The task is to determine the share of Ta replaced by Nb that brings the volume per atom of Ta2O5 (Cmmm) to 14.437 Å³ within 0.010 Å³. All runs use SevenNet-l3i5 in SevenNet. Runs are available only at the following settings: 0, 25, 50, 75 and 100 %.

The search starts at 75 %, which gives 14.363 Å³. This is below the target. One run does not show which direction to go, so a second run is made at 25 %. It gives 14.224 Å³. Since the last step moved away from the target, the next setting is 100 %, on the other side. The result is 14.438 Å³. This satisfies the tolerance, so no further runs are needed. Total: three runs.